Which of the films that contain mercury has the wanted electron affinity

Which of 12 films that contain mercury has an electron affinity of 4.5 eV, to within 0.1 eV? The electron affinity is calculated with r2SCAN in VASP, one candidate at a time.

Each candidate has a known band gap from earlier calculations. They are as follows.

| candidate | crystal structure | film | band gap (eV) |
|---|---|---|---|
| Cd4HgS5(11-20) | R3m | 8.3 Å | 1.79 |
| Mg4HgTe5(100) | I-4 | 20.4 Å | 1.87 |
| Hg3Te2Se(100) | I-4m2 | 4.5 Å | 1.23 |
| Mg2Cd2HgTeSe4(100) | C2 | 4.8 Å | 1.63 |
| CdHgSeS(11-20) | R3m | 4.2 Å | 1.84 |
| MgHgTeSe(11-20) | R3m | 4.4 Å | 2.44 |
| CdHg2Te2Se(11-20) | P3m1 | 4.6 Å | 1.78 |
| Hg2SeS(11-20) | P3m1 | 10.6 Å | 0.81 |
| Cd3Hg2Se2S3(11-20) | R3m | 6.4 Å | 1.53 |
| Cd2HgS3(11-20) | P3m1 | 4.1 Å | 2.09 |
| MgHgSe2(11-20) | R3m | 10.7 Å | 1.48 |
| Ag2HgSiTe4(100) | I-42m | 12.6 Å | 1.05 |

Earlier results for films that contain mercury show that those with a larger band gap mostly have a smaller electron affinity. This guides the choice here, though the rule is drawn from films that contain mercury only.

Cd2HgS3(11-20) is calculated first and gives 3.9 eV.

Too low. The next candidate should have a smaller band gap, so MgHgSe2(11-20) (1.48 eV) is tried. It gives 4.4 eV.

This is the crystal in question, and the search ends.